Target change in volume per atom in point defects in crystals that contain antimony: a candidate search

For 9 point defects in crystals that contain antimony, the aim is to find one with a change in volume per atom of 3.38 % (tolerance 0.20 %). The change in volume per atom was obtained one candidate at a time, using PBE+D3(BJ) in VASP 6.6.1.

Earlier calculations provide distance to the site's neighbours for all candidates, as summarised below.

```
candidate    crystal structure                      defect  mean distance to neighbours (Å)
Bi2Sb4Te9                P-3m1                     3.7% As                            2.970
Sb2AsS2                   C2/m  Te-doped, cell of 30 atoms                            2.828
Sb2S3                     Pnma  Ti-doped, cell of 40 atoms                            2.507
Sb2Te3                    R-3m                    4.76% As                            2.958
BiSbTe2S                   R3m  Pb-doped, cell of 35 atoms                            3.058
SbSeI                     Pnma  Bi-doped, cell of 24 atoms                            3.017
GaSbTe3                    R3m                      25% Pb                            3.096
BiSb3Te3Se3                R3m  Cl-doped, cell of 30 atoms                            3.088
BiSb3Te6                   R3m                     5.56% P                            2.654
```

Earlier results for point defects in crystals that contain antimony indicate that those with a larger distance to the site's neighbours mostly have a larger change in volume per atom, and the choice was guided by this.

A first calculation for Sb2Te3 with 4.76% As yields -0.86 %.

Too low a value is obtained, so the search moves to a larger distance to the site's neighbours. GaSbTe3 with 25% Pb, at 3.096 Å, gives 3.31 %.

The result lies within tolerance, so this is the crystal being searched for.